### Pressure needed for a given band gap in BeO (wurtzite)

Runs with G0W0@PBE in VASP 6.6.1 are used to find the pressure at which BeO (wurtzite) reaches a band gap of 10.9 eV. A deviation of up to 0.1 eV is accepted. All structures come from an earlier relaxation with PBEsol. The settings available for runs are 0, 5, 10 and 20 GPa, and no others.

The first run, at 0 GPa, gives 10.4 eV. The first run sat at the edge of the available settings. Its value came out too low. All remaining candidates lie on one side, and 10 GPa is next. It yields 10.9 eV. This falls within the tolerance of the target value, 10.9 eV. The search ends after two runs.